Using PBEsol in VASP, we search for the pressure at which the band gap of Li2TiGeO5 (P4/nmm) equals 3.687 eV within 0.010 eV. Runs are possible only at 0, 5, 10 and 15 GPa.

The first run, at 0 GPa, gives 3.586 eV.

Result of the first run: too low, at the end of the range of settings. The search therefore continues on the one remaining side, with 10 GPa, which gives 3.720 eV.

With the target between 0 GPa and 10 GPa, the next run is at 5 GPa, which gives 3.661 eV.

No setting meets the target. 5 GPa and 10 GPa are neighbours and bracket 3.687 eV, yet both miss the tolerance. Closest: 5 GPa, at 3.661 eV. Linear interpolation places the target near 7.2 GPa.

Each run from this report appears below in the sequence in which it was made.

```
pressure (GPa)  band gap (eV)
0                       3.586
10                      3.720
5                       3.661
```